We search 9 crystals of space group I-4m2 for a maximum zone-centre phonon frequency without LO shift of 394.2 cm⁻¹, allowing 30.0 cm⁻¹. The candidates are calculated one after another with PBE, using the unnamed code. Earlier calculations give the mean nearest-neighbour distance of each candidate, as listed in the table below.

```
candidate	mean nearest-neighbour distance (Å)
In3AsP2	2.603
HfSi2GeO8	1.710
RbCa2AsSe	2.932
GeSn3C2	2.319
WMoC	2.083
GeBiSbS4	2.757
Y2ScInN4	2.331
Si4SnC5	1.934
GeBiSbTe4	3.050
```

Among crystals of space group I-4m2, a larger mean nearest-neighbour distance mostly goes with a lower maximum zone-centre phonon frequency without LO shift, according to earlier results. We use this to choose the next candidate.

1. The first candidate is Si4SnC5, with a maximum zone-centre phonon frequency without LO shift of 862.4 cm⁻¹.
2. Too high. A larger mean nearest-neighbour distance should help, so the next candidate is In3AsP2, with a mean nearest-neighbour distance of 2.603 Å. It gives 303.6 cm⁻¹.
3. The value falls short of the target, which points to a crystal with a smaller mean nearest-neighbour distance. GeSn3C2 has 2.319 Å, and its calculation gives 518.1 cm⁻¹.
4. A linear estimate based on the last two results points to a mean nearest-neighbour distance of about 2.483 Å. We take Y2ScInN4, whose mean nearest-neighbour distance of 2.331 Å is closest among those left, and get 464.6 cm⁻¹.

To summarize the outcome: the wanted crystal should have a mean nearest-neighbour distance between 2.331 Å and 2.603 Å, judging by the results and by the rule used throughout. None of the untried candidates lies there, so the search stops without a match. For reference, the closest value is 464.6 cm⁻¹, found for Y2ScInN4.